The task is to find the biaxial strain in its plane that puts the band gap of MoO3 (single layer) at 4.40 eV, with a tolerance of 0.02 eV. We calculate with PBE0@PBE, using GPAW. The crystal structures were relaxed beforehand with PBEsol, a different method from the one used here. The available settings are 0, +0.75, +1.5 and +3 %. There are no runs at any other setting.

First run, at 0 %: 3.92 eV. We started at one end of the settings and landed too low. So the search continues on the only side left, with +0.75 %, giving 4.04 eV. A straight line through the last two runs reaches the target at about +3.00 %. The nearest available setting is +3 %, which gives 4.39 eV. That meets the target of 4.40 eV within the tolerance, which ends the search.